The aim is to find, among 11 point defects in crystals that contain tin, a crystal whose maximum gap near the Fermi level is 1.2 eV within 0.1 eV. We use r2SCAN in VASP 6.6.1 and calculate one candidate at a time. Here are the distances to the site's neighbours of the candidates, from calculations done before.

<table>
<tr><th>candidate</th><th>crystal structure</th><th>defect</th><th>mean distance to neighbours (Å)</th></tr>
<tr><td>TiSnO3</td><td>P4mm</td><td>Ag-doped, cell of 30 atoms</td><td>2.5660</td></tr>
<tr><td>Si3Ge4Sn</td><td>Pmm2</td><td>6.25% As</td><td>2.5473</td></tr>
<tr><td>Ge5SnN8</td><td>R-3m</td><td>O-doped, cell of 28 atoms</td><td>2.1154</td></tr>
<tr><td>ZrPtSn</td><td>half-Heusler</td><td>Pb-doped, cell of 48 atoms</td><td>2.8152</td></tr>
<tr><td>Ge3SnO8</td><td>Cmmm</td><td>F-doped, cell of 24 atoms</td><td>2.1063</td></tr>
<tr><td>Pt2SnS6</td><td>–</td><td>Br-doped, sheet, cell of 27 atoms</td><td>2.9043</td></tr>
<tr><td>Cs2SnCl6</td><td>Fm-3m</td><td>Cr-doped, cell of 36 atoms</td><td>2.3052</td></tr>
<tr><td>Cu2ZnSnS4</td><td>I-4</td><td>Be-doped, cell of 32 atoms</td><td>2.1538</td></tr>
<tr><td>SnSiO4</td><td>Pc</td><td>12.5% N</td><td>1.7426</td></tr>
<tr><td>SiGe3Sn2N8</td><td>Pm</td><td>Al-doped, cell of 28 atoms</td><td>1.8485</td></tr>
<tr><td>SnPb4S5</td><td>Immm</td><td>12.5% Li</td><td>2.8605</td></tr>
</table>

The choice is guided by a trend seen in earlier results for point defects in crystals that contain tin: a larger distance to the site's neighbours mostly means a smaller maximum gap near the Fermi level.

We start with Al-doped SiGe3Sn2N8, which gives 2.0 eV. Too high, so we pick a larger distance to the site's neighbours. For Be-doped Cu2ZnSnS4, with 2.1538 Å, we get 0.6 eV. A straight line through the last two results puts the target at a distance to the site's neighbours of about 2.0230 Å. Of the crystals left, F-doped Ge3SnO8 comes nearest, at 2.1063 Å, and gives 1.4 eV. We need a lower value, so we choose O-doped Ge5SnN8 with its larger distance to the site's neighbours of 2.1154 Å. It gives 1.2 eV. This crystal meets the target of 1.2 eV, so the search stops after four runs.